We want to find the strain along [0001] under uniaxial stress at which NaLiB2C2 (P-6m2) has a minimum direct gap of 1.516 eV, allowing 0.020 eV either way. Each run is a calculation with r2SCAN in VASP. Runs are available at 0, +1, +2 and +3 % and at no other settings.

Starting at +1 %, the calculation returns 1.374 eV. This falls short of the target. To find out which way to move, we make a second run at +2 %, which gives 1.204 eV. From a linear estimate through the last two runs we get about +0.2 %, so we run at the nearest available setting, 0 %. It gives 1.520 eV. This result is close enough to the target, so the search stops after three runs.